For YScAlN3 (P3m1), the strain along [0001] under uniaxial stress is varied until the mean nearest-neighbour distance comes to 2.2182 Å within 0.0008 Å. Method: PBEsol, program: VASP. The available settings are limited to -2, -1, 0, +1 and +2 %.

The first run is made at 0 %. Result: 2.2102 Å. Because stretching a crystal usually moves its atoms apart, and the value obtained so far is too low, the search was moved to +1 %. This run gave 2.2142 Å. The last two runs, joined by a straight line, put the target near +2.0 %. At +2 %, the nearest available setting, 2.2185 Å is obtained. The value is within the tolerance, and the search was stopped here, after three runs.